Strain along [110] under uniaxial stress required for a given mean nearest-neighbour distance of ZnCd3Te4 (P-43m)

The question is which strain along [110] under uniaxial stress brings the mean nearest-neighbour distance of ZnCd3Te4 (P-43m) to 2.6664 Å, within 0.0006 Å. It is answered by LDA calculations carried out with VASP 6.6.1. Runs are available at -3.6, -2.4, -1.2 and 0 % and at no intermediate or further settings.

The run at −2.4 % is the first and gives 2.6703 Å. The result so far is too high. Since stretching a crystal usually moves its atoms apart, the next run used −3.6 %, which gave 2.6665 Å. This is sufficiently close to the target of 2.6664 Å, so the search ends after two runs.